The strain normal to the plane of Zn2CdHgS4 (P3m1) should reach 1.43 %, within 0.10 %. The biaxial strain in the (0001) plane needed for this is found from r2SCAN calculations in GPAW. Calculations are available only at the following settings: -2, -1, +1 and +2 %.

A first run is made at -1 %. It gives 0.71 %. It is known that a crystal that is stretched in a plane usually gets thinner across it. As the value is too low, the search moves to -2 % and obtains 1.43 %. This is within the tolerance, which ends the search after two runs.